To find the strain along [11-20] under uniaxial stress for which the volume per atom of Zn2SeS (P3m1) is 20.66 Å³ (within 0.02 Å³), I ran a series of PBEsol calculations in the unnamed code. Only -2, -1, 0, +1 and +2 % can be used as settings.

At 0 %, the first calculation yields 20.76 Å³. The value so far is too high. Since stretching a crystal usually gives it more volume, I moved to -1 %, which gave 20.67 Å³. That is close enough to the target of 20.66 Å³, and no further runs were needed.